Search over the pressure for CsLaMoO5 (P4/nmm), target volume per atom 16.2 Å³, tolerance 0.2 Å³. Method PBE, program SIESTA. The calculations can be done at 0, 3, 6 and 9 GPa and at no other settings.

At 0 GPa the first run gives 19.5 Å³. Current value: too high. Since pressure lowers the volume per atom, the next setting is 3 GPa. Result: 18.0 Å³.

A straight line through the last two runs reaches the target at about 6.6 GPa. Nearest available setting 6 GPa: 17.0 Å³. A linear estimate gives about 8.4 GPa. Run at 9 GPa, nearest possible: 16.3 Å³. That meets the target 16.2 Å³ within tolerance. Search stopped after four runs.